Locating a crystal with a given longitudinal speed of sound among crystals that contain strontium

The search is among 16 crystals that contain strontium. The target is a longitudinal speed of sound of 6.935 km/s, within 0.100 km/s. Calculations are made singly, with PBEsol in VASP.

The mean nearest-neighbour distance of each candidate is known from earlier calculations. The values are listed below.

| candidate | structure | mean nearest-neighbour distance (Å) |
|---|---|---|
| BaSr3O4 | Pm-3m | 2.62 |
| SrLi4Se2I2 | P4/mmm | 2.68 |
| SrHfSe3 | cubic perovskite | 2.79 |
| BaSrZrTiO6 | Pmm2 | 2.11 |
| Sr3NiO4 | Pm-3m | 2.48 |
| SrAl2 | P6/mmm | 2.91 |
| BaSr2Cl6 | P-6 | 3.01 |
| Sr2SiO4 | I4/mmm | 2.02 |
| SrCaFe4As4 | Cmmm | 2.46 |
| Sr3HfTi2O9 | P-3m1 | 2.12 |
| SrPb3F8 | Pm-3m | 2.52 |
| SrMnSeO6 | P312 | 1.90 |
| SrHfO3 | cubic perovskite | 2.22 |
| Sr2CaSbN | P4/mmm | 2.70 |
| SrW2PbO8 | I-4 | 1.93 |
| SrMg2Sb2 | P-3m1 | 2.96 |

For crystals that contain strontium, earlier results indicate that a larger mean nearest-neighbour distance mostly goes with a lower longitudinal speed of sound. The candidates are chosen with this in mind.

The first choice is Sr2CaSbN, with a result of 4.954 km/s. The value is too low. The next candidate, BaSrZrTiO6, has a smaller mean nearest-neighbour distance (2.11 Å). For it, 6.785 km/s is obtained. The last two results are joined by a straight line. It meets the target near a mean nearest-neighbour distance of 2.06 Å. So Sr2SiO4 is taken, at 2.02 Å, and gives 6.896 km/s. With this crystal, the search is complete after three runs.